To find a crystal among 12 crystals that contain zinc with a transverse speed of sound of 1.99 km/s (within 0.08 km/s), candidates were calculated one after another at the MACE-MPA-0 level using MACE 0.3.16. The previously known mean atomic masses of the candidates are collected in the following table.

```
candidate         structure  mean atomic mass (u)
Mg2ZnCdO4              R-3m                    36
ZnO             zinc blende                    41
ZnCuO2               P4/mmm                    40
Mg3ZnO4                Cmmm                    25
Zn2Be3CdTe3Se3         P31m                    74
Zn2Cd2HgS5              R3m                    72
MgZn2CdO4                C2                    41
MgZnCd2O4              Amm2                    47
MgZn3Cd3O7               Cm                    48
Mg2Zn2CdO5             Imm2                    37
Sc2ZnO4              spinel                    31
ZnAgP2HO7               P-1                    29
```

In earlier results for crystals that contain zinc, crystals with a higher mean atomic mass mostly had a lower transverse speed of sound, which guides the selection here.

The first candidate is Sc2ZnO4, with a calculated transverse speed of sound of 4.06 km/s. As the result is too high, Zn2Cd2HgS5 was taken next because of its higher mean atomic mass, 72 u, and it gives 1.94 km/s. With this result, the search has found the crystal it was looking for, after two runs.